The question is which of 10 crystals that contain ruthenium reaches a density of 5.86 g/cm³, with a tolerance of 0.40 g/cm³. PBE calculations in VASP test one candidate at a time. Known for all candidates is the mean atomic mass, listed here:

| candidate | mean atomic mass (u) |
|---|---|
| RuAs3 (Cmcm) | 81.46 |
| Ru2W (antifluorite) | 128.66 |
| Pt2Ru (F-43m) | 163.74 |
| Na5RuSO2 (P4/mmm) | 31.12 |
| K3RuW (P4/mmm) | 80.44 |
| RuWAs3 (cubic perovskite) | 101.94 |
| NbRu3 (Fm-3m) | 99.03 |
| Al3Ru (Pm-3n) | 45.50 |
| Ru3B2 (P4/mmm) | 64.97 |
| RuS2 (P4/mmm) | 55.06 |

The choice rests on earlier results for crystals that contain ruthenium, in which a higher mean atomic mass mostly comes with a higher density.

1. Pt2Ru comes first. Its density is 15.27 g/cm³.
2. That lies above the target. Choosing a lower mean atomic mass leads to Ru3B2, at 64.97 u, which gives 8.11 g/cm³.
3. Linear estimate from the last two results: a mean atomic mass of about 33.93 u. The closest remaining candidate is Na5RuSO2, at 31.12 u, giving 2.56 g/cm³.
4. A straight line through the last two results puts the target at a mean atomic mass of about 51.25 u. Of those left, RuS2 comes nearest (55.06 u), and it gives 5.60 g/cm³.

This crystal meets the target within the tolerance, which ends the search.